For TiAlMo6 (Pm-3), we seek the strain along [111] under uniaxial stress at which the transverse strain equals 0.9 % within 0.1 %, using PBE calculations in VASP. For reference, the available settings are -3, -1.5, +1.5 and +3 %, and no others.

A first run is made at -1.5 %. The result is 0.5 %. So far the result is too low, and a crystal that is stretched in one direction usually shrinks across it. The search therefore continues with -3 %, and the value becomes 1.1 %. Neither -3 % nor -1.5 % gives a result within the tolerance, although the target of 0.9 % lies between them and they are neighbours. The closer of the two is -3 %, at 1.1 %. Linear interpolation puts the target at about -2.5 %.